At what pressure does the band gap of AlGaIn4As6 (Cm) come to 0.62 eV, within 0.02 eV? Calculations with r2SCAN in VASP answer this. The computed data cover only the settings 0, 1, 2, 3 and 4 GPa.

Initially, at 4 GPa, the value is 0.78 eV. A value above the target at the outermost setting leaves settings on one side only. The next, 3 GPa, yields 0.71 eV. A straight line through the last two runs reaches the target at about 1.7 GPa, and the nearest available setting, 2 GPa, gives 0.63 eV. The result matches the target of 0.62 eV within the tolerance, so the search ends after three runs.

A complete list of the runs, in the order made, follows.

| pressure (GPa) | band gap (eV) |
|---|---|
| 4 | 0.78 |
| 3 | 0.71 |
| 2 | 0.63 |